This search goes through 13 crystals that contain silicon to find a Debye temperature of 599 K, within 20 K. We calculate the Debye temperature with MACE-MPA-0 in MACE 0.3.16 for one crystal at a time.

The following table collects the volume per atom of the candidates, as earlier calculations give it.

| candidate | structure | volume per atom (Å³) |
|---|---|---|
| TiSiO4 | I-4m2 | 10.33 |
| Cs4Si2As3P | Cm | 34.99 |
| Si2GeSnO8 | Cmmm | 9.54 |
| TiWSi4 | Cmmm | 13.43 |
| CoNiPdRuSi8 | Cm | 14.40 |
| GeSiO3 | cubic perovskite | 9.52 |
| In4SiO8 | C2/m | 13.64 |
| IrRuSi2 | P2_1 | 13.08 |
| FeNiSi4 | R-3m | 13.32 |
| Nb2MoSi6 | C222 | 14.27 |
| MoSiGe | C2/m | 14.49 |
| Hf2TiSi3O12 | P2 | 16.04 |
| TiTaSi | Ima2 | 15.84 |

To choose among the candidates, the search uses what earlier results show for crystals that contain silicon, namely that a larger volume per atom mostly comes with a lower Debye temperature.

We begin with Cs4Si2As3P and obtain 148 K. Too low, so we pick a crystal with a smaller volume per atom, namely Hf2TiSi3O12 at 16.04 Å³. It yields 325 K. The value falls short, so the search moves to a smaller volume per atom. GeSiO3, at 9.52 Å³, returns 737 K. A straight line through the last two results puts the target at a volume per atom of about 11.70 Å³. Among the crystals left, TiSiO4 comes nearest with 10.33 Å³, and it gives 741 K. Here the rule of thumb fails: TiSiO4 moves away from the target, which shows that the volume per atom is only part of the picture. A larger volume per atom should bring the value down, so we try MoSiGe (14.49 Å³) and find 598 K. So the search ends here, with the crystal it looks for.